## Finding the share of Pd replaced by Pt that gives Ti2Pd (I4/mmm) a chosen lattice parameter c

Let's find the share of Pd replaced by Pt at which the lattice parameter c of Ti2Pd (I4/mmm) hits 9.9105 Å, within 0.0030 Å. We use the unnamed code with r2SCAN for each run. The settings we can run are 0, 5.56, 11.11 and 20 %, and those are the only ones available to us.

First we try 20 %. The result is 9.8804 Å. Starting at the edge of the available settings gave a value below what we want. Nothing lies past that edge, so the search can only continue inward, with 5.56 %. That run gives 9.9187 Å. The linear estimate from the last two runs is about 8.7 %. We take 11.11 %, the nearest setting we have, which gives 9.9088 Å. That falls within the tolerance, so we are done.

For reference, the table collects all of those runs in sequence.

| share replaced (%) | c (Å) |
|---|---|
| 20 | 9.8804 |
| 5.56 | 9.9187 |
| 11.11 | 9.9088 |